Screening of sheets that contain sulfur for a target minimum direct gap

Target: a minimum direct gap of 1.53 eV, within 0.04 eV. Candidates: 9 sheets that contain sulfur. Method: PBE+D3(BJ) in VASP, one candidate per run.

Values of mean nearest-neighbour distance for each candidate, from earlier calculations, are listed below.

| candidate | form | mean nearest-neighbour distance (Å) |
|---|---|---|
| HfSn3Se4S4 | single layer | 2.6187 |
| ReSeS | single layer | 2.4453 |
| Zr2Hf2Se3S5 | 2 layers | 2.5735 |
| TiSn4S10 | single layer | 2.5341 |
| Ga2SeS | turned 180°, S over a hollow | 2.4097 |
| MoTeS | 3 layers | 2.5017 |
| ZrHfSeS3 | 2 layers | 2.5615 |
| In2SeS | parallel, Se over a hollow | 2.5985 |
| W4Se7S | single layer | 2.4940 |

Among sheets that contain sulfur, a larger mean nearest-neighbour distance has mostly been found together with a smaller minimum direct gap in earlier results. This trend is used to select candidates.

1. Starting with TiSn4S10, the result is 1.00 eV.
2. The result falls short of the target. The next candidate has a smaller mean nearest-neighbour distance: ReSeS (2.4453 Å), which gives 1.39 eV.
3. A linear estimate from the last two results gives a mean nearest-neighbour distance of roughly 2.4134 Å. The closest remaining candidate is Ga2SeS (2.4097 Å), with a result of 1.73 eV.

The search ends without a match. Based on the results so far and the selection rule, the wanted crystal should have a mean nearest-neighbour distance between 2.4097 Å and 2.4453 Å, but none of the remaining candidates falls in that range. The closest result was that of ReSeS, at 1.39 eV.